Target: a density of 3.862 g/cm³ for AlGa2AsP2 (P3m1), within 0.010 g/cm³. The setting varied is pressure, and the density is calculated with PET-OMat-S using UPET. Runs are available only at 0, 2, 4 and 6 GPa.

Run 1 was made at 6 GPa and gave 4.142 g/cm³. The value so far is too high. Since pressure raises the density, the next run moves to 2 GPa, which gives 3.959 g/cm³. Drawing a straight line through the last two results puts the target near -0.1 GPa. At 0 GPa, the nearest setting available, the result is 3.856 g/cm³. Since this is within tolerance, the search ends after three runs.